Calculations with PBE+D3(BJ) in GPAW 26.7.0 were run to find the pressure that brought the mean nearest-neighbour distance of MgSn5O6 (Pm) to 2.0648 Å within 0.0010 Å. Only the settings 0, 2.5, 5 and 7.5 GPa were available for runs.

The first run, at 0 GPa, gave 2.0897 Å. It was known that pressure usually brings the atoms closer together. As the current value was too high, the search moved to 5 GPa, which gave 2.0712 Å. By linear estimate from the two latest runs, the target lay near 6.7 GPa. The next run used 7.5 GPa and gave 2.0650 Å. The tolerance was met, and the search ended here.